## Matching a set formation energy within crystals that contain aluminium

One candidate at a time, calculations with PBEsol in VASP determine the formation energy until one of 11 crystals that contain aluminium gives -2.8964 eV/atom within 0.0800 eV/atom.

Each candidate already has a calculated volume per atom from earlier work, listed here:

| candidate | structure | volume per atom (Å³) |
|---|---|---|
| Al3Rh2Ir | C2/m | 13.215 |
| AlGa2In2N5 | R3m | 12.785 |
| AlGaCu2O4 | C2/m | 10.441 |
| ScAlCu2O4 | P2/m | 11.255 |
| La2ScAlSe6 | P4/mmm | 24.445 |
| Mg2Al3GaO8 | R-3m | 9.748 |
| YAl2Cu3O6 | C2/m | 11.451 |
| AlPN2 | R3m | 10.302 |
| Al2Cd3Pt3 | Pmm2 | 16.385 |
| AlIn2Sb3 | I-4m2 | 32.755 |
| Sc9AlIn2N12 | C2/m | 11.199 |

In earlier results for crystals that contain aluminium, the formation energy is mostly higher when the volume per atom is larger. The candidates are chosen with this in mind.

The first result, for Sc9AlIn2N12, is -1.6160 eV/atom. That is too high, so the next candidate has a smaller volume per atom: Mg2Al3GaO8, with a volume per atom of 9.748 Å³. It gives -2.8785 eV/atom. The search ends with Mg2Al3GaO8, which gives -2.8785 eV/atom and so meets the target of -2.8964 eV/atom. It took two runs.